### Matching a wanted effective electron mass within crystals of four elements: a computational search

This search covers 11 crystals of four elements and targets an effective electron mass of 0.169 mₑ within 0.040 mₑ. The effective electron mass is calculated for each candidate in turn, with LDA in CP2K. Structural relaxation was done separately, with r2SCAN. Earlier calculations give the band gap of each candidate, listed below.

```
candidate          band gap (eV)
LaY5Al2O12 (Cm)              4.3
AlIn2BN4 (Pm)                0.7
YSc4InN6 (Cm)                0.5
ScH3C3O6 (R3m)               3.5
AlGaCu2O4 (Imm2)             1.4
YScAl2N4 (P4/mmm)            0.3
La2CdNiO6 (R-3)              1.1
Cd5PbSe4S2 (Cm)              0.6
ScGaIn2N4 (Pm)               1.0
YScInN3 (I4mm)               0.5
K3NaSe2O8 (P-3m1)            3.8
```

Among crystals of four elements, a larger band gap has mostly gone with a larger effective electron mass in earlier results. We use this to pick candidates.

1. The first result, for AlIn2BN4, is 0.213 mₑ.
2. To bring the value down, the search moves to a smaller band gap and takes Cd5PbSe4S2 (0.6 eV), which gives 0.179 mₑ.

That matches the target of 0.169 mₑ, so this is the crystal sought.